Which of these 8 crystals of space group P4/nmm has a minimum direct gap of 3.54 eV, within 0.07 eV? We calculate the minimum direct gap one candidate at a time with HSE06+D3(BJ) in VASP. Structure relaxation was done first, with PBEsol, and the values here build on those structures. The mean atomic mass of each candidate is already known and listed here.

```
candidate  mean atomic mass (u)
KCdSb                      91.1
BaCuSF                     63.0
BaAgSF                     74.1
LaCuSO                     62.6
RbLiS                      41.5
LaCuTeO                    86.5
RbAgS                      75.1
RbNaS                      46.8
```

We can use what is known for crystals of space group P4/nmm. In earlier results, those with a higher mean atomic mass mostly had a smaller minimum direct gap, so that is how we pick. First up is LaCuTeO, which gives 2.17 eV. That is too low, so the next pick has a lower mean atomic mass: BaCuSF, at 63.0 u. It gives 2.74 eV. Too low, which points to a lower mean atomic mass. RbNaS, at 46.8 u, gives 3.57 eV. That matches the target 3.54 eV within the tolerance, so this is the crystal we wanted.